The task was to determine the shear strain between [110] and [001] that brings the band gap of BaCaTi2O6 (P4/mmm) to 1.75 eV within 0.01 eV. I used rev-vdW-DF2 in CP2K for this. All structures had first been relaxed with PBEsol, and the calculations were made on those. Only the settings 0, +2.25, +4.5 and +6.75 % can be run, and no values in between.

At 0 %, the first calculation gave 1.79 eV. With the extreme setting of the first run giving too high a result, every remaining candidate lay on a single side of it. Of these, +4.5 % was tried next, and the calculation returned 1.70 eV. Drawing a straight line through the last two results, one arrives at about +2.0 %. The closest setting available is +2.25 %, and it gave 1.75 eV. As this is within the tolerance, no further runs were needed. The search took three runs in total.